Which of 16 antimony-doped crystals that contain phosphorus has a substitution energy of 0.59 eV, to within 0.10 eV? To answer this, candidates are calculated one after another with PET-OMat-S, using UPET 0.3.1. Earlier calculations give the following values of the change in volume per atom for the candidates.

| candidate | crystal structure | defect | change in volume (%) |
|---|---|---|---|
| Be2SiGeP4 | I-4 | Sb-doped, cell of 32 atoms | 2.540 |
| Hf3Ru3As2P | P-6 | Sb-doped, cell of 27 atoms | 1.840 |
| BeCdSn2P4 | I-4 | Sb-doped, cell of 32 atoms | 0.219 |
| InP | zinc blende | Sb-doped, cell of 32 atoms | 1.330 |
| Al5In2As4P3 | R3m | Sb-doped, cell of 42 atoms | 1.183 |
| Sc2BiP | P6_3/mmc | Sb-doped, cell of 32 atoms | -0.450 |
| MgCdSn2P4 | I-4 | Sb-doped, cell of 32 atoms | 1.726 |
| LiFeP | P4/nmm | Sb-doped, cell of 24 atoms | 3.911 |
| ZnSiP2 | I-42d | Sb-doped, cell of 40 atoms | 2.257 |
| Al5In3P8 | Cm | Sb-doped, cell of 32 atoms | 2.322 |
| Zn2PN3 | Cmc2_1 | Sb-doped, cell of 36 atoms | 6.871 |
| GaP | zinc blende | Sb-doped, cell of 54 atoms | 1.424 |
| Al3AsP2 | P3m1 | Sb-doped, cell of 24 atoms | 2.210 |
| MoP2 | Cmc2_1 | Sb-doped, cell of 36 atoms | 1.902 |
| Al2Ga5As6P | R3m | Sb-doped, cell of 42 atoms | 1.158 |
| Ga3InP4 | R3m | Sb-doped, cell of 32 atoms | 2.387 |

For antimony-doped crystals that contain phosphorus, a larger change in volume per atom has mostly been accompanied by a higher substitution energy in earlier results. This relation is used to direct the search. The first candidate is Sb-doped Sc2BiP, whose substitution energy comes out as -0.48 eV. As the value is too low, the search moved to a larger change in volume per atom, taking Sb-doped Al5In2As4P3 (1.183 %). The outcome was 0.72 eV. The last two results, taken on a straight line, point to a change in volume per atom of approximately 1.006 %. This is best matched among the remaining crystals by Sb-doped Al2Ga5As6P, with 1.158 %. The result was 0.61 eV. This identifies the crystal sought, and no further candidates need to be examined.